Among 11 crystals of three elements, the search looks for an exciton binding energy of 0.66 eV, within 0.05 eV. Each candidate is calculated in turn with HSE06+BSE in VASP 6.6.1. Structural relaxation used a different method, r2SCAN. Known refractive index at 589 nm with excitons of the candidates, from earlier calculations, is listed below.

| candidate | structure | refractive index at 589 nm, with excitons |
|---|---|---|
| Sr6TiO8 | Fm-3m | 2.00 |
| VGaO4 | Cmcm | 2.15 |
| SrMoO4 | I4_1/a | 1.98 |
| KNbO3 | R-3 | 2.07 |
| HfSi3O8 | C2/m | 1.92 |
| NaPN2 | I-42d | 2.01 |
| BiVO4 | I4_1/amd | 2.47 |
| SrWO4 | I4_1/a | 1.95 |
| RbZnF3 | cubic perovskite | 1.55 |
| ZrZnN2 | P3m1 | 2.98 |
| ScTaO4 | C2/c | 2.32 |

Guide for crystals of three elements, from earlier results: a higher refractive index at 589 nm with excitons mostly comes with a smaller exciton binding energy. For ZrZnN2, the first candidate, the result is 0.25 eV. That is too low, so a crystal with a lower refractive index at 589 nm with excitons is next: BiVO4, at 2.47. It gives 0.47 eV. Joining the last two results by a straight line points to a refractive index at 589 nm with excitons of about 2.03. Among the rest, NaPN2, at 2.01, is closest. Its result is 0.69 eV. The match to 0.66 eV identifies this crystal as the one sought. Three runs were made in all.